We search 11 crystals of space group P-1 for a longitudinal speed of sound of 4.361 km/s, allowing 0.200 km/s. The longitudinal speed of sound of each candidate is computed separately with PET-OMAD-S in UPET.

Known values of the mean nearest-neighbour distance, from earlier calculations, are as follows:

| candidate | mean nearest-neighbour distance (Å) |
|---|---|
| Si4GeC | 1.995 |
| V4AgBiO12 | 1.771 |
| RhSb2Se8 | 2.539 |
| RuAs4 | 2.431 |
| HfWO4 | 2.039 |
| WSnTe2Se2 | 2.631 |
| La3GeI5 | 3.025 |
| TaVSe5 | 2.441 |
| Sc2Al3GaN6 | 2.058 |
| V2GaBiO8 | 1.812 |
| Sc3Al2InN6 | 2.105 |

Candidates are chosen using a trend seen in earlier results for crystals of space group P-1. Those with a larger mean nearest-neighbour distance mostly show a lower longitudinal speed of sound.

The calculation for HfWO4, the first candidate, yields a longitudinal speed of sound of 5.849 km/s. Since the value is above the target, we turn to RuAs4, with a larger mean nearest-neighbour distance of 2.431 Å. It returns 5.406 km/s. To bring the value down, the next candidate has a larger mean nearest-neighbour distance. This is WSnTe2Se2 at 2.631 Å, giving 2.599 km/s. A straight line through the last two results puts the target at a mean nearest-neighbour distance of about 2.505 Å. Of the remaining candidates, RhSb2Se8 comes nearest (2.539 Å), and it gives 3.387 km/s. From the last two results, a linear estimate points to a mean nearest-neighbour distance of roughly 2.425 Å. Among those left, TaVSe5 is closest with 2.441 Å. It returns 3.868 km/s. Status: no match found. The rule guiding the search, together with the results so far, puts the required mean nearest-neighbour distance between 2.431 Å and 2.441 Å. None of the candidates not yet computed lies there. Closest result: TaVSe5, with 3.868 km/s.